The density of Al2Pt (antifluorite) was calculated with GPAW 26.7.0 at the PBE level for several values of the biaxial strain in the (001) plane, until a value of 7.922 g/cm³ was reached within 0.010 g/cm³. Runs can be performed only at the settings -2, -1, 0, +1 and +2 %, and no intermediate values are accessible.

A value of 7.843 g/cm³ resulted from the initial run at 0 %. The value obtained so far was too low. Since stretching a crystal usually lowers its density, the search moved to -2 %, which gave 7.952 g/cm³. A linear estimate from the previous two runs suggests -1.4 %. Accordingly, -1 % was chosen as the nearest available setting, yielding 7.901 g/cm³. No setting was found that meets the tolerance. The results for -2 % and -1 %, two neighbouring settings, lie on either side of 7.922 g/cm³. With 7.901 g/cm³, -1 % comes closest. Interpolating linearly between the two results gives an estimate of about -1.4 %.